We ask at which strain along [100] under uniaxial stress the band gap of Si2N2O (Cmc2_1) reaches 4.748 eV, within 0.010 eV. We answer this with PBE calculations in Quantum ESPRESSO. Calculations are available only at -1, 0, +1 and +2 %.

The initial setting is 0 %. It yields 4.938 eV.

This value is too high. One run does not show the direction, so we try +2 %. It gives 4.753 eV. This is within the tolerance, so no further run is needed.